## Biaxial strain in the (11-20) plane needed for a chosen volume per atom in Ga2InAsN2 (P3m1)

We looked for the biaxial strain in the (11-20) plane at which the volume per atom of Ga2InAsN2 (P3m1) comes to 15.94 Å³, allowing a tolerance of 0.04 Å³. Each run used PET-MAD-S 1.6 in UPET. Bear in mind that we can only look at -3, -2, -1 and 0 %, since those are the settings for which runs can be done here.

At 0 %, the starting point, the result is 16.25 Å³. The value so far is too high. Since stretching a crystal usually gives it more volume, the next setting to try is −1 %, which gives 16.05 Å³.

From the last two runs, a linear estimate places the target at about −1.6 %. At −2 %, the closest available setting, the result is 15.85 Å³. No setting reaches the target within the tolerance. The target of 15.94 Å³ lies between the results for −2 % and −1 %, which are neighbours, but neither is close enough. The nearer one is −2 %, with 15.85 Å³. A straight line between the two results would hit the target at about −1.6 %.